Which pressure gives Si (diamond) an isotopically pure lattice thermal conductivity at 300 K of 180.36 W/(m K), within 0.40 W/(m K)? We address this with PET-MAD-S 1.6 calculations in UPET 0.3.1. Calculations are available only at 0, 1.5, 3, 4.5 and 6 GPa.

At 0 GPa, the first calculation yields 170.42 W/(m K). At the edge of the available range, the first setting gives a value below the target. The search is thus restricted to one side. Setting 1.5 GPa is tried next and yields 173.83 W/(m K). We draw a straight line through the last two results. It reaches the target at about 4.4 GPa. At 4.5 GPa, the nearest option, we obtain 179.34 W/(m K).

We are moving in the right direction. The step was too small, so we try 6 GPa. The result is 180.44 W/(m K). The search is complete after four runs, as this result lies within the tolerance. By interpolation, the setting for exactly 180.36 W/(m K) is about 5.89 GPa.